Crystals of space group Cmc2_1: looking for a chosen minimum direct gap

Using PBE in GPAW, we go through 11 crystals of space group Cmc2_1 one by one, looking for a minimum direct gap of 2.85 eV within 0.10 eV.

The table below lists the volume per atom for each candidate, taken from earlier calculations.

<table>
<tr><th>candidate</th><th>volume per atom (Å³)</th></tr>
<tr><td>Ge3N2O3</td><td>11.2</td></tr>
<tr><td>HfSiTe4</td><td>30.7</td></tr>
<tr><td>CaMgF4</td><td>13.0</td></tr>
<tr><td>Li2S3</td><td>19.4</td></tr>
<tr><td>Zn3Te2Se</td><td>27.3</td></tr>
<tr><td>Al2InP3</td><td>22.5</td></tr>
<tr><td>La2Ti2O7</td><td>13.0</td></tr>
<tr><td>Si5Ge</td><td>22.6</td></tr>
<tr><td>Zr3N2O3</td><td>14.4</td></tr>
<tr><td>Al3PN2</td><td>13.3</td></tr>
<tr><td>Si5Sn</td><td>24.2</td></tr>
</table>

Past results for crystals of space group Cmc2_1 point the way: a larger volume per atom has mostly come with a smaller minimum direct gap, and the choice follows from that.

1. The search begins with Li2S3. Its minimum direct gap is 1.89 eV.
2. Too low a value calls for a smaller volume per atom. The candidate Zr3N2O3, with 14.4 Å³, is calculated next and gives 2.86 eV.

With that, the crystal we were after is found, after two runs.